**Screening crystals that contain scandium for a target band gap**

Among 9 crystals that contain scandium, the one with a band gap of 0.89 eV, within 0.03 eV, was sought by calculating one candidate after another with r2SCAN in VASP 6.6.1. The calculations start from structures that had already been relaxed with rVV10. The following table gives the known mean atomic mass of each candidate.

| candidate | mean atomic mass (u) |
|---|---|
| ScGeSnSbSe2S3 (P3m1) | 68 |
| Sc2Ge2Te5 (P-3m1) | 97 |
| ScGe2SbS5 (P3m1) | 52 |
| ScGeSnSbSe5 (P3m1) | 84 |
| Sc2Ge2O5 (P-3m1) | 35 |
| ScGe2SbSe5 (P3m1) | 79 |
| ScInGe2Te5 (P3m1) | 105 |
| Sc3GeSbSe7 (P3m1) | 74 |
| ScGe2SbTe5 (P3m1) | 106 |

Since earlier results for crystals that contain scandium mostly pair a higher mean atomic mass with a smaller band gap, candidates were chosen with this in mind. The first candidate is ScInGe2Te5, whose band gap comes out as 0.00 eV. Being too low, the result leads to ScGe2SbS5, a candidate with a lower mean atomic mass of 52 u. Its calculation gives 0.91 eV. This is the crystal the search was looking for, so no further candidates were examined.